Among 14 crystals that contain magnesium, one with a formation energy of −1.995 eV/atom (tolerance 0.090 eV/atom) is wanted. Candidates are calculated singly with PBEsol in VASP. Previous calculations provide the mean nearest-neighbour distance of every candidate, as listed below.

```
candidate   structure  mean nearest-neighbour distance (Å)
Mg6WSO12          R-3                                1.861
Mg2CuAuF6       Fm-3m                                2.107
Mg3ZnS4         P-6m2                                2.437
Mg6WSeO12         R-3                                1.909
Li2MgIn       Heusler                                2.870
MgZn7O8            Pm                                1.971
MgCo3C          Pm-3m                                2.019
MgHg3Se2S2         Cm                                2.530
MgAuSn         P6_3mc                                2.748
Mg3Zn4O7           Cm                                1.970
LuYMgO4          I4mm                                1.998
MgCdSnS3         P3m1                                2.694
Na2MgSn      P6_3/mmc                                3.090
MgTlGe         P6_3mc                                2.811
```

For crystals that contain magnesium, earlier results link a larger mean nearest-neighbour distance to a higher formation energy in most cases. This trend guides which candidate is tried next.

We start with MgTlGe. Its formation energy comes out as 0.105 eV/atom. Too high. The next candidate, Mg3Zn4O7, has a smaller mean nearest-neighbour distance of 1.970 Å and gives −2.002 eV/atom. The search therefore ends here, with this crystal as the one sought.